The aim was to find the pressure at which the band gap of K2ScTlBr6 (Fm-3m) reached 2.7 eV, within 0.1 eV. Calculations with r2SCAN in VASP were used to answer this. All structures used here had been relaxed beforehand with PBEsol. The set of settings at which runs could be made was restricted to 0, 2, 4 and 8 GPa.

At 0 GPa, the first run gave 3.1 eV. A value that was too high came from the first run, which had used the setting at the end of the range. The search therefore continued with 4 GPa on the only side left, and this run gave 2.4 eV.

A straight line through the last two runs reached the target at about 2.3 GPa. The nearest setting available was 2 GPa, which gave 2.7 eV. This value was accepted as within the tolerance, which ended the search.